### Crystals that contain technetium: selecting by band gap

Search among 9 crystals that contain technetium for a band gap of 2.93 eV, within 0.10 eV. Each band gap is calculated separately, with PBEsol in Quantum ESPRESSO. Each candidate has a known volume per atom from earlier work. The values are these:

```
candidate  structure  volume per atom (Å³)
OsTcO6        P4/mmm                12.970
MgTc4O8         R-3m                10.860
ReTcO6        P4/mmm                13.097
RbTcO4        I4_1/a                18.541
NaTcO4        I4_1/a                13.774
TlTcO4        I4_1/a                17.447
KTcO4         I4_1/a                16.735
TcSi           P2_13                13.210
RbKTc2O8         I-4                17.661
```

The choice rests on earlier results for crystals that contain technetium. In these, the volume per atom and the band gap mostly rise together.

Start with OsTcO6. Result: 0.00 eV. Too low. Next comes a crystal with a larger volume per atom, RbKTc2O8 (17.661 Å³). Result: 3.45 eV. From the last two results, a straight line gives a volume per atom of about 16.954 Å³. The candidate KTcO4, at 16.735 Å³, is nearest. It gives 3.37 eV. The last result is too high. So a crystal with a smaller volume per atom is next: NaTcO4, with 13.774 Å³. It gives 2.88 eV. This crystal matches the target 2.93 eV. The search stops after four runs.